# Which strain along [010] under uniaxial stress gives In5AsP4 (Imm2) the wanted mean nearest-neighbour distance

To find the strain along [010] under uniaxial stress that gives In5AsP4 (Imm2) a mean nearest-neighbour distance of 2.5510 Å within 0.0010 Å, I ran PBE+D4 calculations in CP2K. The setup allows runs at -3, -1.5, 0, +1.5 and +3 % and at no other settings.

The first setting is 0 %. The result is 2.5670 Å. The value so far is too high. Since stretching a crystal usually moves its atoms apart, the next run was −1.5 %, which gave 2.5585 Å. From a straight line through the last two points, the target falls at about −2.8 %. At −3 %, the nearest setting, the result is 2.5506 Å. The result is within the tolerance. The search is finished after three runs.